For RhW (Pmma), the question is which thickness of a film with (100) faces brings the density of states near the Fermi level to 0.99 states/eV per atom within 0.01 states/eV per atom. Calculations with LDA in FLEUR were used to find out. Prior to the calculations reported here, each structure was relaxed with r2SCAN. Because the available runs cover just 6.6, 8.8, 11 and 13.2 Å, the question can only be answered to the resolution of these settings.

The search began with a run at 8.8 Å, giving 0.85 states/eV per atom. As the value is too low and the right direction is not yet known, the next run was at 13.2 Å. It gives 0.76 states/eV per atom. This moved away from the target, so I went in the opposite direction to 6.6 Å, which gives 0.98 states/eV per atom. The result at 6.6 Å, 0.98 states/eV per atom, meets the target of 0.99 states/eV per atom, and the search was complete after three runs.